Using PET-OMAD-S+D3(BJ) in UPET, we calculate the surface energy of 11 films that contain zinc one by one until one reaches 0.65 J/m², within 0.05 J/m². The table below lists the mean nearest-neighbour distance of each candidate, taken from earlier calculations.

| candidate | crystal structure | film | mean nearest-neighbour distance (Å) |
|---|---|---|---|
| Mg2ZnO3(10-10) | P-3m1 | 7.8 Å | 1.959 |
| ZnS(10-10) | wurtzite | 16.4 Å | 2.270 |
| ZnGeN2(010) | P2_1/c | 12.7 Å | 1.860 |
| MgZn2SeS2(11-20) | P3m1 | 7.8 Å | 2.304 |
| ZnCd3Se4(010) | Cm | 10.5 Å | 2.498 |
| ZnSnAs2(110) | I-42d | 6.2 Å | 2.467 |
| ZnCd3HgTe5(010) | Cm | 4.5 Å | 2.671 |
| ZnCdSeS(11-20) | R3m | 4.1 Å | 2.331 |
| NaZnAs(100) | P4/nmm | 4.1 Å | 2.561 |
| ZnCdHgS3(010) | Imm2 | 4.0 Å | 2.346 |
| ZnCdSe2(010) | Cm | 6.2 Å | 2.443 |

Within films that contain zinc, the surface energy has mostly been lower where the mean nearest-neighbour distance is larger, according to earlier results. This rule, limited to films that contain zinc, steers the choice of candidates.

The first candidate is ZnSnAs2(110), with a surface energy of 0.89 J/m². Because this is too high, we try NaZnAs(100), which has a larger mean nearest-neighbour distance (2.561 Å), and obtain 0.84 J/m². That is too high, so the next candidate has a larger mean nearest-neighbour distance: ZnCd3HgTe5(010), with 2.671 Å. It gives 0.42 J/m². No crystal was found. Taken together, the computed values and the search rule indicate that the wanted mean nearest-neighbour distance lies between 2.561 Å and 2.671 Å. None of the candidates not yet computed falls there. Of the crystals computed, NaZnAs(100) came closest, with 0.84 J/m².